### Setting the band gap of InAgS2 (R-3m) by adjusting the pressure

The aim is to find the pressure giving InAgS2 (R-3m) a band gap of 0.834 eV, accurate to 0.020 eV. Each run is an HSE06 calculation in the unnamed plane-wave code. The set of possible runs is fixed: 0, 4, 8 and 16 GPa.

We start at 4 GPa, which gives 0.912 eV. This is above the target. With only one point, the direction is not yet clear, so we try 16 GPa next, which gives 0.711 eV. A straight line through the last two runs reaches the target at about 8.7 GPa. The nearest available setting is 8 GPa, which gives 0.827 eV. That is close enough to the target of 0.834 eV, and the search stops after three runs.

The table below lists every run described above, in the order they were carried out.

| pressure (GPa) | band gap (eV) |
|---|---|
| 4 | 0.912 |
| 16 | 0.711 |
| 8 | 0.827 |